Among 11 crystals that contain rhenium, we looked for a crystal whose mean nearest-neighbour distance came to 2.9656 Å, to within 0.0400 Å, running PW91 in SIESTA 5.4.2 for one candidate at a time.

We already had the mean atomic mass for each candidate, as the table below shows.

```
candidate  structure  mean atomic mass (u)
ZnRe       CsCl type                125.80
LiReBiSb      I4/mmm                130.97
ReW        CsCl type                185.03
Re2MoO9         Cmmm                 51.03
Ba2HfReO6     P4/mmm                 73.54
Ag2ReTcO8        I-4                 52.25
BaReBiSb      I4/mmm                163.57
Re7W            Pmmm                185.91
ReW3            P2/m                184.43
ReW6Mo          P2/m                173.15
ReB2        P6_3/mmc                 69.28
```

Earlier results for crystals that contain rhenium showed that those with a higher mean atomic mass mostly had a larger mean nearest-neighbour distance. We used that to guide the choice. We picked ZnRe to start with, and it came out at 2.6322 Å. The value was too low. Next came BaReBiSb, a crystal with a higher mean atomic mass (163.57 u), and it gave 3.0489 Å. The value was too high. Next came LiReBiSb, a crystal with a lower mean atomic mass (130.97 u), and it gave 2.9100 Å. We stopped the search without a match. Going by the rule that guided it and what we had already computed, the mean atomic mass had to land between 130.97 u and 163.57 u to reach 2.9656 Å. No candidate we hadn't tried yet sat in that window. Of everything we ran, LiReBiSb came closest, with 2.9100 Å.